Finding the pressure that gives Ga3Pt5 (Cmmm) the wanted lattice parameter b

Using PBE in GPAW, I search for the pressure at which the lattice parameter b of Ga3Pt5 (Cmmm) equals 7.9212 Å, within 0.0090 Å. For this question, I am limited to 0, 5, 10 and 15 GPa.

I start with a run at 0 GPa and obtain 8.0886 Å. My result is too high at this point. Since pressure usually shortens the lattice parameters, the next setting should be 5 GPa. It gives 8.0248 Å.

A linear estimate based on the last two runs gives about 13.1 GPa. Since 15 GPa is the nearest setting available, I run it and find 7.9182 Å. With this I have reached 7.9212 Å within the tolerance, after three runs in all.

Here, in the order in which I made them, are all the runs discussed so far.

```
pressure (GPa)	b (Å)
0	8.0886
5	8.0248
15	7.9182
```